Target for SiGeO4 (Pc): a volume per atom of 14.324 Å³, within 0.080 Å³. I vary the biaxial strain in the (001) plane and calculate each setting with LDA in VASP. The settings available to me are -1.5, 0, +1.5 and +3 %, and no others.

Starting point: 0 %, giving 14.469 Å³. The last result is too high, and stretching a crystal usually gives it more volume. I therefore chose −1.5 % as the next setting. Result: 14.087 Å³. Between −1.5 % and 0 % there is no further setting to try. Their results bracket 14.324 Å³, but neither falls within the tolerance. I note 0 % as the closest, with 14.469 Å³, and a linear estimate of about −0.6 % for where 14.324 Å³ would be reached.